## Determination of the thickness of a film with (10-10) faces yielding a specified mean nearest-neighbour distance for SiC (NiAs type)

The question is at which thickness of a film with (10-10) faces the mean nearest-neighbour distance of SiC (NiAs type) comes to 2.005 Å, within 0.001 Å. It was answered by calculations with PBE using GPAW 26.7.0. Results can be obtained at 5, 7.5, 10 and 12.5 Å, and at no other settings.

A first run was made at 5 Å and gave 1.983 Å. With the first run placed at the end of the range and its value found to be too low, the settings on one side were excluded. The calculation at 7.5 Å followed and gave 1.997 Å. The last step went in the right direction but not far enough, so the next run was made further on, at 10 Å. It gave 2.005 Å. The value agrees with the target of 2.005 Å within the tolerance, and the search was therefore stopped after three runs.